# Finding the share of W replaced by Mo that gives WO3 (P6/mmm) the density we want

This example shows how to search for the share of W replaced by Mo that brings the density of WO3 (P6/mmm) to 4.1 g/cm³, within 0.1 g/cm³. Each run is a PET-OMAD-S calculation in UPET 0.3.1. We are limited to a fixed set of settings here, namely 0, 33.3, 66.7 and 100 %, so no other values can be chosen.

The first run, at 66.7 %, gives 4.8 g/cm³. Too high, then. One run alone does not show the direction, so we also run at 100 %, which gives 4.0 g/cm³. That meets the target: at 100 % the value is 4.0 g/cm³.